Candidates come from a set of 11 crystals that contain indium, and PET-OMat-S calculations in UPET give the maximum zone-centre phonon frequency without LO shift of each in turn until one reaches 182 cm⁻¹, within 20 cm⁻¹.

The following table lists the bulk modulus for each candidate, taken from earlier calculations.

```
candidate     structure  bulk modulus (GPa)
YInN2              Cmmm               150.5
AlInSbN             R3m                62.5
In8SbP7              Cm                53.3
Al3In3Co2Ag2         Pm                84.6
Al2In3AsP4          R3m                64.0
Ga2InSb3         P6_3mc                40.1
YMgInAu           F-43m                65.5
AlGaIn3N5           R3m               136.1
YSc2InN4           Cmmm               167.6
Al3InN4           P-43m               172.5
NbInBi               Cc                76.2
```

For crystals that contain indium, earlier results indicate that the bulk modulus and the maximum zone-centre phonon frequency without LO shift mostly rise together. The search therefore picks candidates by their bulk modulus.

The first candidate is NbInBi, with a maximum zone-centre phonon frequency without LO shift of 207 cm⁻¹. The result lies above the target. We move to a lower bulk modulus and take YMgInAu (65.5 GPa), which yields 185 cm⁻¹. This crystal is the one the search looks for, so the search ends here.